Searching crystals that contain nitrogen for a given band gap

Here the question is which of 9 crystals that contain nitrogen has a band gap of 3.019 eV, within 0.080 eV. To answer it, I calculate the band gap with RS-DDH in VASP, one crystal at a time. The crystal structures used here had already been relaxed with r2SCAN.

The table below gives the mean atomic mass of each candidate, which is known in advance.

| candidate | structure | mean atomic mass (u) |
|---|---|---|
| GaN | zinc blende | 41.9 |
| AgAsN2 | I-42d | 52.7 |
| MoN2 | P6_3/mmc | 41.3 |
| InAlN2 | Pmn2_1 | 42.5 |
| AgPN2 | I-42d | 41.7 |
| AlN | P4_2/mnm | 20.5 |
| Ag2AsPN4 | I-4 | 47.2 |
| GeN2 | Pa-3 | 33.5 |
| ZnGeN2 | Pna2_1 | 41.5 |

Among crystals that contain nitrogen, a higher mean atomic mass mostly goes with a smaller band gap, as earlier results show. This tells me which candidate to try. I begin the search with AgAsN2 and obtain a band gap of 1.784 eV. The value falls short of the target, so I move to GaN, whose mean atomic mass of 41.9 u is lower. The calculation gives 3.059 eV. That matches the target of 3.019 eV, and I stop after two runs.